This search looked for a crystal among 10 crystals that contain oxygen whose density came to 6.4 g/cm³ within 0.1 g/cm³, calculating each candidate in turn with PBEsol in Quantum ESPRESSO. The known values of mean atomic mass for the candidates were:

<table>
<tr><th>candidate</th><th>structure</th><th>mean atomic mass (u)</th></tr>
<tr><td>Li4TiO4</td><td>Cmcm</td><td>15.5</td></tr>
<tr><td>BaSrRh2O6</td><td>P4/mmm</td><td>52.7</td></tr>
<tr><td>LiAlO2</td><td>P4/mmm</td><td>16.5</td></tr>
<tr><td>Sc4Cu3AgO8</td><td>R-3m</td><td>37.9</td></tr>
<tr><td>Sr2TiSnO6</td><td>Pmm2</td><td>43.8</td></tr>
<tr><td>LaSc2AlO6</td><td>R3</td><td>35.2</td></tr>
<tr><td>Ti3GeO8</td><td>P2</td><td>28.7</td></tr>
<tr><td>CaCr2O4</td><td>I4_1/amd</td><td>29.7</td></tr>
<tr><td>Ca2ScBiO6</td><td>P4/mmm</td><td>43.0</td></tr>
<tr><td>Al5CuO8</td><td>Pmna</td><td>23.3</td></tr>
</table>

For crystals that contain oxygen, earlier results showed that the density was mostly higher where the mean atomic mass was higher. The search made use of this.

1. First, Ti3GeO8 was calculated, giving 4.8 g/cm³.
2. The value lay below the target. Ca2ScBiO6, with a higher mean atomic mass of 43.0 u, was calculated next and gave 5.2 g/cm³.
3. This was too low, so a crystal with a higher mean atomic mass came next: BaSrRh2O6, with 52.7 u. It gave 7.0 g/cm³.
4. Since the value was above the target, the search moved to a lower mean atomic mass with Sr2TiSnO6, at 43.8 u, which gave 5.7 g/cm³.

The search was stopped at this point. Judged by the results and by the rule behind the search, the crystal sought should have had a mean atomic mass from 43.8 u to 52.7 u. None of the untried candidates lay within these bounds. The closest value recorded, 7.0 g/cm³, belonged to BaSrRh2O6.